### Tuning the density of SrCl2 (fluorite) by share of Sr replaced by Ba

We look for the share of Sr replaced by Ba that brings the density of SrCl2 (fluorite) to 3.57 g/cm³, to within 0.02 g/cm³, with LDA calculations run in SIESTA 5.4.2. The available settings are 0, 25, 50, 75 and 100 %, and no others.

The run at 25 % comes first and returns 3.45 g/cm³. The result is below the target, and the direction to move is not yet known. A run at 50 % gives 3.58 g/cm³. The result is close enough to 3.57 g/cm³, and the search ends here.